At which thickness of a film with (001) faces does the electron affinity of Sr3SiO (Pnma) reach 1.540 eV, within 0.030 eV? We answer this with r2SCAN calculations in the unnamed code. Calculations exist for 3.5, 7, 10.6 and 14.1 Å and for no other settings.

The first run, at 3.5 Å, gives 2.249 eV. After a first run at the end of the range that came out too high, only one direction is left. 10.6 Å gives 1.605 eV. The change was in the right direction but too small. A run further on, at 14.1 Å, gives 1.540 eV. The result meets the tolerance. We stop here.

The table below lists all runs in the order they were made.

| thickness (Å) | electron affinity (eV) |
|---|---|
| 3.5 | 2.249 |
| 10.6 | 1.605 |
| 14.1 | 1.540 |